Target: a change in volume per atom of 33.0 %, within 0.4 %. Candidates: 9 point defects in crystals that contain oxygen. Each is calculated in turn with PBE in VASP. The distance to the site's neighbours of each candidate is known from earlier calculations. The values are listed below.

| candidate | crystal structure | defect | mean distance to neighbours (Å) |
|---|---|---|---|
| Al2O3 | C2/m | Ce-doped, cell of 30 atoms | 2.186 |
| Na2TeO | P31m | 11.1% N | 2.215 |
| ZrHfNb2O8 | P-4m2 | 12.5% H | 2.042 |
| BaO2 | I4/mmm | 25% Cl | 3.180 |
| MgO | rock salt | F-doped, cell of 54 atoms | 2.240 |
| BaSrTa2O6 | P4/mmm | 8.33% N | 2.000 |
| CdO | zinc blende | Ga-doped, cell of 32 atoms | 1.909 |
| Cu2O | Pn-3m | F-doped, cell of 24 atoms | 2.044 |
| Ti2GaCuO6 | R3 | Hg-doped, cell of 40 atoms | 2.335 |

Earlier results cover point defects in crystals that contain oxygen. Within this group, the change in volume per atom is mostly larger when the distance to the site's neighbours is larger. This trend guides the next choice.

The first calculation is for Na2TeO with 11.1% N. The result is 1.0 %. The result falls short. The search moves to a larger distance to the site's neighbours. The candidate is BaO2 with 25% Cl, at 3.180 Å. The result is 32.9 %. This crystal is the one sought. The search ends after two runs.